Which of the nitrogen-doped crystals has the substitution energy we are after?

This example shows how to search 15 nitrogen-doped crystals for a substitution energy of -1.269 eV, to within 0.300 eV, by calculating the substitution energy of one candidate at a time with r2SCAN in VASP. Before we begin, it helps to look at the change in volume per atom of each candidate, known from earlier calculations.

| candidate | crystal structure | defect | change in volume (%) |
|---|---|---|---|
| MgZn2O3 | P3m1 | N-doped, cell of 24 atoms | 0.88 |
| ZrNb3Si2C6 | P3m1 | N-doped, cell of 36 atoms | -0.55 |
| Cr23C6 | Fm-3m | N-doped, cell of 29 atoms | -0.22 |
| GeSn3O8 | Immm | N-doped, cell of 24 atoms | 0.93 |
| WMoO6 | P4cc | N-doped, cell of 32 atoms | 0.50 |
| Na2PHO4 | P2_1 | N-doped, cell of 32 atoms | 1.19 |
| TaWO4 | Cmmm | N-doped, cell of 24 atoms | 0.35 |
| Na2Zn2O3 | P4_32_12 | N-doped, cell of 28 atoms | 0.57 |
| Rh3Pb2S2 | R-3m | N-doped, cell of 28 atoms | -1.90 |
| Ta2C | CdI2 type | N-doped, cell of 27 atoms | -0.36 |
| Si4GeC3 | Pmm2 | N-doped, cell of 32 atoms | -0.16 |
| Zr3TiO8 | I-42m | N-doped, cell of 24 atoms | 1.44 |
| MgZnO2 | Pm | N-doped, cell of 32 atoms | 0.66 |
| SrCaO2 | R-3m | N-doped, cell of 28 atoms | 0.90 |
| Al2SiO5 | Pnma | N-doped, cell of 32 atoms | 1.08 |

A helpful pattern from earlier results on nitrogen-doped crystals is that a larger change in volume per atom usually comes with a higher substitution energy. We follow it when choosing. The search starts with N-doped GeSn3O8, for which we obtain 4.388 eV. Too high. Following the rule of thumb, we move to a smaller change in volume per atom and try N-doped ZrNb3Si2C6 (-0.55 %), which gives -1.075 eV. That falls within the tolerance, so the search among the crystals is complete.